Our goal is a minimum optical phonon frequency of 25.83 cm⁻¹, within 2.00 cm⁻¹, among 12 crystals of space group P6_3/mmc. We run PBE in the unnamed plane-wave code on one candidate at a time. The table below lists the volume per atom of each candidate, taken from earlier calculations.

| candidate | volume per atom (Å³) |
|---|---|
| NiAgO2 | 11.701 |
| MgSn3 | 26.182 |
| Hf2SnC | 17.541 |
| YCuO2 | 15.619 |
| MgS2 | 20.964 |
| Nb2AlC | 14.666 |
| InCuO2 | 14.229 |
| CaClF | 18.719 |
| AgBiO2 | 18.958 |
| TaC | 13.181 |
| MgHfSi | 17.852 |
| TaGe | 22.198 |

We can use a trend from earlier results here. For crystals of space group P6_3/mmc, those with a larger volume per atom mostly have a lower minimum optical phonon frequency.

First we calculate TaGe and get 33.78 cm⁻¹. Too high. We pick MgSn3, whose volume per atom is larger at 26.182 Å³, and obtain 24.60 cm⁻¹. That matches the target within the tolerance, and the search ends with this crystal.